**Adjusting strain along [100] under uniaxial stress to reach a chosen band gap for In2CdTe2Se2 (C2)**

This search looks for the strain along [100] under uniaxial stress giving In2CdTe2Se2 (C2) a band gap of 1.331 eV, with a tolerance of 0.010 eV. Each run is an HSE06 calculation in PySCF 2.15.1. The crystal structures had been relaxed beforehand with PBE. We can run at -3, -1.5, 0, +1.5 and +3 % and at no other settings.

At 0 % the calculation returns 1.270 eV. Too low so far. A second run at -1.5 % is needed to see which way to move. Result: 1.194 eV. Drawing a straight line through the last two points puts the target near +1.2 %. We run the nearest available setting, +1.5 %, and get 1.329 eV. That is within the tolerance of the target, so the search stops here after three runs.